Out of 10 crystals of four elements, one with a density of 13.623 g/cm³ is sought, within 0.400 g/cm³. Each candidate is calculated in turn with PBEsol in CP2K 2026.2.

The table below gives the mean atomic mass of each candidate, known in advance.

| candidate | structure | mean atomic mass (u) |
|---|---|---|
| Sr2TaGaO6 | I4/m | 52.19 |
| YTaNi2Sn2 | R3m | 104.11 |
| TaNbGa2O8 | P2 | 45.11 |
| TaWCN | Pmm2 | 97.70 |
| In3SbPN | P3m1 | 85.20 |
| Si2SnCO8 | Pmmm | 26.24 |
| Sc2GeTe2Se2 | R-3m | 82.24 |
| CuAgIrRu | P3m1 | 116.18 |
| NaLi3C2O6 | P-3m1 | 13.65 |
| MgZnGe2O6 | R3 | 33.09 |

The search relies on a trend seen in earlier results for crystals of four elements. Those with a higher mean atomic mass mostly have a higher density. The first calculation, for TaNbGa2O8, gives 7.021 g/cm³. Since the value is too low, YTaNi2Sn2 is chosen next for its higher mean atomic mass, 104.11 u. It gives 8.918 g/cm³. Too low. The search moves to a higher mean atomic mass and takes CuAgIrRu (116.18 u). Its result is 13.685 g/cm³. This crystal meets the target, which ends the search after three runs.